Question: what biaxial strain in the (001) plane gives LuCo2 (cubic Laves) a strain normal to the plane of 1.0 %, within 0.2 %? Runs at several settings with PBE in VASP answer it. The available settings are -1.6, -0.8, +0.8 and +1.6 %. Runs at other values are not possible.

The first run, at +0.8 %, gives -1.1 %. Current value: too low. Because a crystal that is stretched in a plane usually gets thinner across it, the search moves toward -1.6 %. Result: 2.3 %. A linear estimate through the two latest runs points to about -0.68 %. Taking the nearest setting, -0.8 %, we obtain 1.1 %. The result falls within the tolerance. No further runs are needed.